At which strain along [0001] under uniaxial stress does the transverse strain of Ga3As2N (P3m1) come to -0.12 %, within 0.02 %? We find out with PBE in VASP. We can run the calculation only at -1, -0.5, +0.5 and +1 %.

The search starts at +1 %, with a result of -0.22 %. Physics points the way here: a crystal that is stretched in one direction usually shrinks across it. With the value too low, we pick -0.5 %. The result is 0.11 %.

We draw a straight line through the last two results. It hits the target near +0.55 %. We run at +0.5 %, the closest setting, and get -0.11 %. This lies within the tolerance of the target, so the search ends.

Read the table from top to bottom to follow the runs as they happened.

| strain (%) | transverse strain (%) |
|---|---|
| 1 | -0.22 |
| -0.5 | 0.11 |
| 0.5 | -0.11 |